Biaxial strain in the (10-10) plane needed to reach a target density in GaCuO2 (R-3m)

The task is to find the biaxial strain in the (10-10) plane at which GaCuO2 (R-3m) has a density of 6.225 g/cm³, to within 0.006 g/cm³. The calculations use PBEsol in the unnamed code. The runs were limited to -0.5, 0, +0.5 and +1 %, and any answer has to be chosen from among these settings.

A first calculation at 0 % yields 6.297 g/cm³. The value so far is too high. Since stretching a crystal usually lowers its density, the next setting to try is +0.5 %, which gives 6.259 g/cm³. A linear estimate from the last two results puts the target near +0.95 %. We run the closest available setting, +1 %, and obtain 6.222 g/cm³. This is close enough to 6.225 g/cm³ to stop, after three runs in total.